Among 11 crystals of four elements, I searched for one whose formation energy is -0.66 eV/atom to within 0.07 eV/atom. Each candidate was calculated separately with PBEsol in Quantum ESPRESSO 7.5.

The mean nearest-neighbour distance of each candidate is known from earlier calculations and is listed below.

```
candidate           mean nearest-neighbour distance (Å)
TiNi2RuSi8 (P2/m)                                 2.340
Ga2CuAgO4 (P-6m2)                                 1.948
Ti2Al6CuPt3 (Cmmm)                                2.689
NiAgPI (R3m)                                      2.407
GaSb2AsP2 (I-4m2)                                 2.519
LiLaSn2O6 (I-42m)                                 2.128
AlGa2SbP2 (P3m1)                                  2.401
ZrTiTaN3 (P-3m1)                                  2.171
Mg6AsP2Br3 (R32)                                  2.642
Sc2InBiN4 (P4/mmm)                                2.342
CsLi2CuS2 (P-6m2)                                 2.839
```

Earlier results for crystals of four elements show that those with a larger mean nearest-neighbour distance mostly have a higher formation energy. I use this to guide the choice.

I began with CsLi2CuS2, whose formation energy I calculated as -0.17 eV/atom.

Since the value exceeds the target, I took Mg6AsP2Br3, whose mean nearest-neighbour distance is smaller at 2.642 Å. The result was -0.78 eV/atom.

A straight line through the last two results puts the target at a mean nearest-neighbour distance of about 2.681 Å. Of the remaining candidates, Ti2Al6CuPt3 comes nearest (2.689 Å), and it gave -0.68 eV/atom.

With this result inside the tolerance, I have found the crystal, after three runs.